For SiS2 (CdI2 type), the share of S replaced by Se is varied until the density is within 0.080 g/cm³ of 4.593 g/cm³. All runs use rVV10 in VASP. The data set contains runs at 0, 25, 50, 87.5 and 100 % and at no other settings.

Starting value: 4.396 g/cm³ at 87.5 %. This is too low. A single run does not show which direction raises the value, so a second run is made at 25 %. It gives 3.264 g/cm³.

The last two runs, joined by a straight line, give an estimate of 98 %. At 100 %, the nearest setting available, the result is 4.599 g/cm³. The result matches 4.593 g/cm³ within the tolerance. The search ends after three runs.